## Density among crystals that contain aluminium

The search looked for a density of 4.845 g/cm³, within 0.100 g/cm³, among 12 crystals that contain aluminium. Each candidate was calculated in turn in VASP 6.6.1 at the PBEsol+D3(BJ) level. Below, the already known mean atomic mass is listed for every candidate.

```
candidate     structure  mean atomic mass (u)
AlP         zinc blende                 28.98
AlP            wurtzite                 28.98
Al2In4Sb5P         P3m1                 96.08
Al4AsP3           P-43m                 34.47
AlInAs2           P-4m2                 72.91
AlGa2P3          P6_3mc                 43.23
AlAs        zinc blende                 50.95
AlCuSe2             R3m                 62.12
AlGa2N3          P6_3mc                 34.74
AlBP2             P-4m2                 24.93
AlGa2As3         P6_3mc                 65.20
GaAlSb2           P-4m2                 85.06
```

The search was guided by a trend seen earlier for crystals that contain aluminium: where the mean atomic mass was higher, the density was mostly higher as well.

First, Al4AsP3 was taken, giving a density of 2.786 g/cm³. Since the value fell short of the target, the next candidate was AlInAs2, with a higher mean atomic mass of 72.91 u. Its result was 4.910 g/cm³. This was the crystal sought, and the search ended after two runs.